Which of the crystals that contain iron has the shear modulus I want?

Here the task is to find, among 11 crystals that contain iron, a crystal whose shear modulus is 86 GPa, with a tolerance of 2 GPa. Each candidate is calculated separately with MEAM, running LAMMPS. Earlier calculations give me the volume per atom for each candidate, as follows.

| candidate | volume per atom (Å³) |
|---|---|
| FeCo8Ni3 (P-31m) | 11.107 |
| Mn3Fe5 (Im-3m) | 11.937 |
| MnFe2Ni2 (P4/mmm) | 11.665 |
| FePd3 (Pmmm) | 14.255 |
| Fe2CoNi2 (I4mm) | 11.339 |
| MnFe2Ni9 (P4/mmm) | 11.251 |
| FeCoNi2 (P4mm) | 11.229 |
| FeCoNi2 (Cmmm) | 11.266 |
| MnFe2Co2 (Fmmm) | 11.560 |
| Mn2FeCo (P4/mmm) | 11.683 |
| MnFe2Ni3 (P2/m) | 11.566 |

Earlier results for crystals that contain iron show that those with a larger volume per atom mostly have a lower shear modulus. I use this to guide my choice.

For Fe2CoNi2, the first candidate, I find 70 GPa. The result is too low. The next candidate should have a smaller volume per atom, so I take FeCoNi2 (P4mm), with 11.229 Å³, and obtain 74 GPa. The value falls short, so I look for a smaller volume per atom and pick FeCo8Ni3, at 11.107 Å³. Its result is 86 GPa. That meets the target 86 GPa within the tolerance, so the search ends with this crystal.